The band gap of GaInO3 (Cm) as a function of the biaxial strain in the (010) plane

To determine the biaxial strain in the (010) plane at which GaInO3 (Cm) attains a band gap of 1.56 eV, within 0.01 eV, a series of PBEsol calculations was carried out in VASP. Only the settings -2.4, -1.6, -0.8 and 0 % can be examined, as the runs are restricted to these values.

A first run at 0 % produces 1.39 eV. With the first run placed at one end of the range of settings and its result too low, the remaining candidates all lay on one side, and the following run, at -1.6 %, gave 1.56 eV. That result falls within the tolerance, which brought the search to an end.